# The mean nearest-neighbour distance of crystals that contain silver: locating a target value

Exercise: which of 15 crystals that contain silver has a mean nearest-neighbour distance of 1.636 Å, within 0.050 Å? The mean nearest-neighbour distance is calculated with SevenNet-0+D3(BJ) in SevenNet 0.13.0, one candidate at a time.

Each candidate comes with a known mean atomic mass, shown in the table.

| candidate | mean atomic mass (u) |
|---|---|
| Cs2InAgCl6 (Fm-3m) | 70.1 |
| CdAgHCO3 (P-6m2) | 40.2 |
| AgGaS2 (I-42d) | 60.4 |
| LiAgAu2Br8 (P-1) | 95.7 |
| TaAgO3 (Fd-3m) | 67.4 |
| LiAgF2 (R-3m) | 38.2 |
| AgGaS2 (R3m) | 60.4 |
| AgPO3 (Fd-3m) | 37.4 |
| AgI (P4/nmm) | 117.4 |
| Cs2ScAgCl6 (P4/mmm) | 63.1 |
| Mg2GaAgSe4 (I-42m) | 67.8 |
| AgHF2 (R-3m) | 36.7 |
| La4GaAgO8 (C2/m) | 61.5 |
| Cs2InAgF6 (Fm-3m) | 60.2 |
| RbAgO (I4/mmm) | 69.8 |

For crystals that contain silver, earlier results link the two properties: a higher mean atomic mass mostly comes with a larger mean nearest-neighbour distance. This tells us which candidate to try. We start with RbAgO. The result is 2.324 Å. Too high. We move to a lower mean atomic mass and choose AgHF2 (36.7 u). This gives 1.473 Å. A linear estimate from the last two results gives a mean atomic mass of about 43.0 u. Among the crystals left, CdAgHCO3 is nearest, at 40.2 u. There we get 1.625 Å. This is the crystal sought. We found it after three runs.